The question is at which pressure the band gap of ZnS (P6_3mc) reaches 3.42 eV, within 0.01 eV. I answer it with r2SCANh calculations in VASP 6.6.1. The available runs cover 0, 1.5, 3 and 4.5 GPa, with nothing in between.

My first run is at 3 GPa. It gives 3.60 eV. Too high so far, and one point does not show which way to move. A second run at 4.5 GPa gives 3.68 eV. A straight line through the last two results points to about −0.4 GPa. I run 0 GPa, the closest setting available, and it gives 3.42 eV. This meets the target 3.42 eV within the tolerance, so no further runs are needed.